## A search for Young's modulus among crystals that contain mercury

Target: a Young's modulus of 49 GPa, within 1 GPa. Candidates: 10 crystals that contain mercury. Method: Stillinger-Weber in LAMMPS, one calculation per candidate. Each candidate's mean nearest-neighbour distance is available from earlier work, summarised here:

```
candidate	structure	mean nearest-neighbour distance (Å)
Zn3CdHg2Se6	Cm	2.506
Cd3HgTeSeS2	Amm2	2.582
Zn3CdHgTe5	Cc	2.676
Cd2Hg3Te3Se2	Imm2	2.704
Cd2Hg2SeS3	Cm	2.544
Cd3Hg3Te3SeS2	Cm	2.615
ZnHgSeS	Pmm2	2.445
ZnHgTeS	P-4m2	2.515
CdHg2S3	Cm	2.531
Cd4HgSe5	I-4	2.621
```

Previous results for crystals that contain mercury point to a simple pattern. Where the mean nearest-neighbour distance is larger, the Young's modulus is mostly lower, and the search follows that. The search opens with Cd3Hg3Te3SeS2, and the result is 54 GPa. That is too high, so a crystal with a larger mean nearest-neighbour distance is next: Zn3CdHgTe5, whose mean nearest-neighbour distance is 2.676 Å. It gives 50 GPa. That is a match, which ends the search after two runs.